We want the strain along [11-20] under uniaxial stress that brings the transverse strain of InSe (R3m) to 0.473 %, to within 0.050 %. Calculations with PET-OMat-S+D3(BJ) in UPET 0.3.1 are used to find it. Runs are limited to -1.6, -0.8, +0.8 and +1.6 %, and no other setting can be chosen.

We start at +1.6 % and obtain -0.428 %. The current value is too low. Since a crystal that is stretched in one direction usually shrinks across it, the next setting has to lie on the side that corrects this, which is +0.8 %. It gives -0.211 %.

A linear estimate based on the last two runs points to about -1.72 %. At -1.6 %, the closest setting available, we obtain 0.479 %. With that, the target is reached within the tolerance and the workflow stops.